Which of 11 crystals that contain rubidium has an effective electron mass of 0.51 mₑ, within 0.03 mₑ? To find out, the effective electron mass is calculated with r2SCAN in the unnamed code, one candidate at a time.

Previous calculations supply the starting point here, namely the band gap of each candidate:

| candidate | band gap (eV) |
|---|---|
| RbNbO3 (R3m) | 3.047 |
| RbPb2AsBr2 (P-6m2) | 0.415 |
| RbSr2AsBr2 (P-6m2) | 0.860 |
| Rb2Pb2IBr2Cl3 (Pmm2) | 2.048 |
| RbLiTa2O6 (R32) | 2.803 |
| Rb2CuAuO2 (C2/m) | 1.302 |
| CsRb3F4 (Pm-3m) | 5.911 |
| RbCa2AsSe (I-4m2) | 0.673 |
| RbKSn2O3 (R-3m) | 1.411 |
| RbGaSbH (P3m1) | 1.044 |
| RbTaO3 (Amm2) | 2.825 |

Past results for crystals that contain rubidium suggest that a larger band gap mostly comes with a larger effective electron mass. The search leans on that tendency when picking candidates. The calculation begins with RbCa2AsSe and returns 0.30 mₑ. The result falls short, which calls for a crystal with a larger band gap. The choice falls on RbKSn2O3, at 1.411 eV, and the calculation gives 0.31 mₑ. Being too low, the result points towards a larger band gap, so Rb2Pb2IBr2Cl3 is tried next. Its band gap is 2.048 eV, and it yields 0.25 mₑ. Rb2Pb2IBr2Cl3 breaks the rule of thumb by moving away from the target, so more than the band gap must be at work. The search continues nonetheless. Since the value is below the target, the search moves to a crystal with a larger band gap, namely RbNbO3 (3.047 eV), which gives 1.21 mₑ. On a linear estimate from the last two results, the target lies at a band gap near 2.319 eV. RbLiTa2O6, with 2.803 eV, is the closest of the remaining crystals and gives 0.49 mₑ. That falls inside the tolerance, so this is the crystal the search set out to find.